We search 13 crystals that contain hafnium for a formation energy of -2.6538 eV/atom, within 0.1000 eV/atom, using PBEsol calculations in VASP, one candidate after another.

For each candidate, the mean nearest-neighbour distance was obtained in earlier calculations. The values are collected here.

<table>
<tr><th>candidate</th><th>structure</th><th>mean nearest-neighbour distance (Å)</th></tr>
<tr><td>HfTi2VS8</td><td>P2/m</td><td>2.3796</td></tr>
<tr><td>HfV3O8</td><td>C2/m</td><td>1.9222</td></tr>
<tr><td>HfTaPb2O6</td><td>Fm-3m</td><td>2.1869</td></tr>
<tr><td>HfTiNbVSi8</td><td>Cm</td><td>2.4840</td></tr>
<tr><td>HfGe3Sn2S9</td><td>Cmmm</td><td>2.4997</td></tr>
<tr><td>Hf2VN3</td><td>P-3m1</td><td>2.1710</td></tr>
<tr><td>ZrHfTi2O8</td><td>C2/m</td><td>1.9838</td></tr>
<tr><td>MgHfAl2O6</td><td>R32</td><td>1.9039</td></tr>
<tr><td>HfTiV2O8</td><td>Cmm2</td><td>1.9036</td></tr>
<tr><td>HfTiGe2O8</td><td>C2/m</td><td>1.9261</td></tr>
<tr><td>Zr7HfS4</td><td>Cm</td><td>2.6104</td></tr>
<tr><td>HfSi3SnC3</td><td>Cm</td><td>1.9690</td></tr>
<tr><td>HfTi2C3</td><td>Immm</td><td>2.1739</td></tr>
</table>

The choice is guided by earlier results for crystals that contain hafnium, where a higher formation energy is mostly found together with a larger mean nearest-neighbour distance.

The search begins with HfTi2C3, whose formation energy is -0.9083 eV/atom.

Since the result is too high, we pick a crystal with a smaller mean nearest-neighbour distance, namely MgHfAl2O6 (1.9039 Å), and get -3.0962 eV/atom.

The last two results, joined by a straight line, point to a mean nearest-neighbour distance of about 1.9585 Å. Of those left, HfSi3SnC3 with 1.9690 Å is nearest. It yields 0.1656 eV/atom.

With the value above the target, HfV3O8 is chosen for its smaller mean nearest-neighbour distance of 1.9222 Å. It yields -2.6982 eV/atom.

This crystal matches the target of -2.6538 eV/atom within the tolerance, so it is the one we were looking for.